# Finding the pressure that gives Cs2AgSbI6 (P4/mmm) the right volume per atom

At what pressure does Cs2AgSbI6 (P4/mmm) arrive at a volume per atom of 36.36 Å³, give or take 0.40 Å³? The search below answers this with PBE+D3(BJ) calculations in CP2K 2026.2. Because runs can only be performed at 0, 2, 4 and 6 GPa, the question comes down to choosing among these settings.

To begin with, a run at 0 GPa gives 43.50 Å³.

It is known that pressure lowers the volume per atom. Since the value found so far is too high, the search shifts accordingly to 4 GPa, where the result is 37.79 Å³.

Since the last step was on course but too small, the next run is placed further along, at 6 GPa, and yields 36.09 Å³.

That falls inside the tolerance, which brings the search to a close.

Interpolation suggests that precisely 36.36 Å³ corresponds to a setting of about 5.68 GPa.